Selecting among crystals that contain tellurium a crystal with a chosen elastic constant C44

Our question is which of 9 crystals that contain tellurium has an elastic constant C44 equal to 5.3 GPa, within a tolerance of 1.0 GPa. We answer it by calculating one candidate at a time, with PET-OMat-S in UPET 0.3.1.

For each candidate, the volume per atom is known from earlier calculations and is shown below.

| candidate | structure | volume per atom (Å³) |
|---|---|---|
| CaTe | zinc blende | 45.0 |
| LiYTe2 | R3m | 37.6 |
| NiCuTe2 | R-3m | 19.6 |
| Ge2Pb3Te5 | R-3m | 31.9 |
| InTlTe2 | I4/mcm | 34.9 |
| Mg2Cd4Te3S3 | P3m1 | 30.0 |
| Zn5Te4Se | R3m | 28.4 |
| Zn3Cd2Te2S3 | R3m | 26.2 |
| CdCuAgSiTe4 | I-4 | 30.5 |

Among crystals that contain tellurium, a larger volume per atom has mostly gone together with a lower elastic constant C44 in earlier results. This helps us decide which candidate to try next.

1. Our starting candidate is Mg2Cd4Te3S3, whose elastic constant C44 is found to be 11.8 GPa.
2. Since the value is too high, the next candidate should have a larger volume per atom. We take InTlTe2 (34.9 Å³) and find 6.2 GPa.

Its value matches the target of 5.3 GPa within the tolerance, so this crystal is the one we sought.